The biaxial strain in the plane normal to [001] is sought at which CsPbBr3 (cubic perovskite) has a pressure of 1.29 GPa, with a tolerance of 0.07 GPa. Calculations with LDA in the unnamed code decide the question. Calculations are available only at the following settings: -3, -2.4, -1.8, -1.2 and −0.6 %.

The search begins at −0.6 %, where the value obtained is 0.28 GPa. Present result: too low. Relevant relation: stretching a crystal lowers the pressure in it. Next setting: −1.2 %. Result at −1.2 %: 0.59 GPa. A straight line through the two most recent runs puts the target at roughly −2.55 %. The next run uses −2.4 %, the closest possible setting, and yields 1.27 GPa. The tolerance is met, and no further runs are needed. The search took three runs.